### Search for a specified formation energy in crystals that contain cadmium

This section identifies which of 12 crystals that contain cadmium reaches a formation energy of -0.885 eV/atom to within 0.050 eV/atom. Each candidate is calculated in turn with LDA in SIESTA 5.4.2.

Values of mean nearest-neighbour distance for all candidates, known from earlier calculations, are collected in the table below.

| candidate | structure | mean nearest-neighbour distance (Å) |
|---|---|---|
| MgCd3Cu2O6 | P31m | 1.9900 |
| CdAu3Sn | P3m1 | 2.7538 |
| CdHgTeSe | P3m1 | 2.6559 |
| Mg2ZnCdSO3 | Pm | 2.0232 |
| Mg2CdBi2 | P-3m1 | 2.9636 |
| Cd3TeS2 | I4/mmm | 2.6404 |
| Cd2HgSeS2 | P3m1 | 2.5250 |
| Cd5TeSe2S2 | Imm2 | 2.5681 |
| ZnCd2Te3 | C2 | 2.6886 |
| Zn2Cd2Te3Se | R3m | 2.6040 |
| ZnCd2Hg2Se5 | Imm2 | 2.5706 |
| MgCd2SeS2 | P3m1 | 2.4840 |

Earlier results for crystals that contain cadmium show that those with a larger mean nearest-neighbour distance mostly have a higher formation energy. This guides the choice of candidates.

The first candidate is CdAu3Sn, with a calculated formation energy of -0.075 eV/atom. The value is too high. We therefore turn to MgCd2SeS2, whose mean nearest-neighbour distance is smaller at 2.4840 Å, and obtain -0.905 eV/atom. This crystal meets the target, and no further candidates are examined.